The task: find the biaxial strain in the (001) plane at which KNbO3 (P4mm) has a refractive index of 2.14, to within 0.02. We compute with PBE in VASP. Runs are possible at -2.4, -1.6, -0.8 and 0 %, and at no other setting.

We start at 0 % and obtain 2.32.

The run at the extreme setting returns a value above the target. This leaves settings on one side only, and the next candidate there is -0.8 %. It yields 2.28.

The direction is right, the step too small. At -1.6 %, further on, we obtain 2.22.

A straight line through the last two runs reaches the target at about -2.67 %. The nearest available setting, -2.4 %, gives 2.10.

Between the neighbouring settings -2.4 % and -1.6 % the result passes the target 2.14, but neither run lands within the tolerance. Of the two, -2.4 % gives the closer value, 2.10. Interpolating linearly, we place the target at roughly -2.13 %.

The table lists every run described above, in the order in which we make them.

```
strain (%)  long-wavelength refractive index
0                                       2.32
-0.8                                    2.28
-1.6                                    2.22
-2.4                                    2.10
```